Target: band gap of AlGa7P8 (P3m1) equal to 1.61 eV within 0.02 eV, varying biaxial strain in the (0001) plane. Method r2SCAN, code GPAW. Geometries come from an earlier relaxation with PBEsol. There are no runs outside -3, -2, -1 and 0 %, so intermediate settings cannot be checked.

A first run at 0 % yields 1.78 eV. Too high at the extreme setting means the remaining settings are all on one side. The next run uses -2 % and returns 1.60 eV. This meets the target within the tolerance. Total: two runs.